The task is to find the biaxial strain in the (001) plane at which the density of KF (rock salt) reaches 2.33 g/cm³, within 0.01 g/cm³. Calculations with MACE-MPA-0 in MACE answer it. The search is limited to 0, +0.8, +1.6 and +2.4 %. Runs cannot be made at any other setting.

First run: at 0 %, the value is 2.42 g/cm³. So far the result is too high. Since stretching a crystal usually lowers its density, the search moves to +0.8 %. That run gives 2.39 g/cm³.

A straight line through the last two runs reaches the target at about +2.40 %. The nearest available setting is +2.4 %. It gives 2.33 g/cm³. This is within the tolerance. The search ends.

The following table gathers every run from the text. Each appears in the order it was made.

```json
[
  {"strain (%)": 0, "density (g/cm³)": 2.42},
  {"strain (%)": 0.8, "density (g/cm³)": 2.39},
  {"strain (%)": 2.4, "density (g/cm³)": 2.33}
]
```